ZnCu6 (R-3m): reaching a target volume per atom by varying the biaxial strain in the (0001) plane

Here I looked for the biaxial strain in the (0001) plane that gives ZnCu6 (R-3m) a volume per atom of 12.3 Å³, allowing a deviation of 0.1 Å³. All runs used PET-OMat-S in UPET. One thing to be aware of is that the setting cannot be varied freely. Runs are possible at -1.5, 0, +1.5 and +3 % and at no other values.

At 0 %, the starting point, the result is 12.1 Å³.

The current result is too low, and stretching a crystal usually gives it more volume. Putting those two together, the next setting to try was +3 %. It gave 12.6 Å³.

The last two points, joined by a straight line, hit the target at about +1.2 %. The nearest setting to that is +1.5 %, which comes out at 12.3 Å³.

Since this is within the tolerance, the search is finished, with three runs in total.